### Which pressure gives FeCo (CsCl type) the wanted density

The question is at which pressure the density of FeCo (CsCl type) reaches 8.61 g/cm³, within 0.03 g/cm³. I answered it with EAM calculations in LAMMPS 22 Jul 2025. Settings other than 0, 5, 10 and 15 GPa cannot be run.

Starting at 0 GPa gives 8.38 g/cm³. The value so far is too low. Since pressure raises the density, the next run was 5 GPa, which gave 8.59 g/cm³. This lies within the tolerance of the target, which ends the search.